The transverse strain of TiPdSi2 (Pmn2_1) is to be brought to -0.289 %, within 0.030 %. The required strain along [001] under uniaxial stress is found by runs with PBEsol, done in VASP. Calculations can be carried out at -1, -0.5, +0.5 and +1 %, and at no other settings.

A first run at -0.5 % gives 0.162 %. The present value is too high. The side to search is set by a known relation: a crystal that is stretched in one direction usually shrinks across it. Accordingly +0.5 % is used. It yields -0.152 %.

A straight line through the last two runs reaches the target at about +0.94 %. The nearest available setting is +1 %. It gives -0.303 %. The target of -0.289 % is therefore reached within the tolerance. The search stops here.